The aim is to find, among 10 crystals of three elements, a crystal whose minimum direct gap equals 2.26 eV to within 0.20 eV. Candidates are evaluated successively by r2SCAN+SOC calculations with the unnamed code. The crystal structures entering these calculations had been optimized with PBEsol.

The following table gives the known mean atomic mass for all candidates.

```
candidate                  mean atomic mass (u)
MgCdSe2 (P3m1)                             73.7
CaMg2Sb2 (P-3m1)                           66.4
ZrHfO4 (I-4m2)                             55.6
CsPbI3 (cubic perovskite)                 144.2
Li7TaO6 (R3)                               23.3
Ga3In2N5 (R3m)                             50.9
Zr2Pb3Se7 (I4/mmm)                        113.1
Ta3NbO10 (Amm2)                            56.8
Y3InN4 (C2/m)                              54.7
Al3InN4 (C2/m)                             31.5
```

As earlier results for crystals of three elements show, candidates whose mean atomic mass is higher usually have a minimum direct gap that is smaller. The search is steered by this trend. Calculation of the minimum direct gap of ZrHfO4, the first candidate, gives 4.85 eV. This result is too high, so a crystal with a higher mean atomic mass is chosen next: Zr2Pb3Se7, with a mean atomic mass of 113.1 u. It gives 0.37 eV. The value lies below the target. The next candidate, CaMg2Sb2, has a lower mean atomic mass of 66.4 u and gives 1.80 eV. This result is too low, so a crystal with a lower mean atomic mass is chosen next: Ta3NbO10, with a mean atomic mass of 56.8 u. It gives 3.26 eV. The search ends without a crystal meeting the target of 2.26 eV. Given the computed values and the selection rule, a suitable crystal should have a mean atomic mass in the range 56.8 u to 66.4 u, yet no untried candidate lies in that range. The nearest value, 1.80 eV, was obtained for CaMg2Sb2.